A value of the biaxial strain in the (110) plane is looked for at which the volume per atom of MgZnTe2 (P-4m2) lies within 0.03 Å³ of 32.33 Å³. The calculations are done in VASP with PBE. It should be kept in mind that runs are possible at 0, +0.8, +1.6 and +2.4 % and at no other settings.

At 0 %, the first run gives 31.96 Å³. So far the result is too low. It is known that stretching a crystal usually gives it more volume. Accordingly, +1.6 % is tried next, and 32.34 Å³ is obtained. The required accuracy has been reached, and the search is finished with two runs. By interpolation between the runs, a value of exactly 32.33 Å³ is expected at about +1.558 %.